The task is to find a crystal with a volume per atom of 12.08 Å³ among 15 crystals that contain titanium. A result within 0.50 Å³ counts. We run PBEsol in VASP 6.6.1, one candidate at a time. The table below lists the mean atomic mass of each candidate. These values are already known.

| candidate | structure | mean atomic mass (u) |
|---|---|---|
| Ti2Nb3N5 | I4/mmm | 44.4 |
| HfTi2NbSi8 | Amm2 | 49.3 |
| ZrTiTa2Si4 | Pmmm | 76.7 |
| Ti3CrCN3 | Pm | 31.2 |
| HfTi5O6 | P-6 | 42.8 |
| La2TiCuSe6 | Fm-3m | 86.3 |
| Ti3NbSi4 | Pmmm | 43.6 |
| Ti5MoC6 | C2/m | 33.9 |
| TiAl2Mo3C2 | P3m1 | 51.7 |
| Ti2Ta2Si3Ge | Pm | 76.8 |
| Zr3Ti | Cu3Au type | 80.4 |
| Ti2MnCN2 | P3m1 | 31.8 |
| SrTi2SnO6 | I-42m | 39.8 |
| Ba2ZrTiO6 | P4mm | 51.0 |
| TiNbCo4 | R-3m | 62.8 |

For crystals that contain titanium, past results show a trend. When the mean atomic mass is higher, the volume per atom is mostly larger as well. We let this guide the search. Our first calculation is for Ti2Ta2Si3Ge. It gives 15.39 Å³. Too high, so the next pick has a lower mean atomic mass. That is TiNbCo4, at 62.8 u, and it comes out at 11.94 Å³. This crystal meets the target, 12.08 Å³, and we stop after two runs.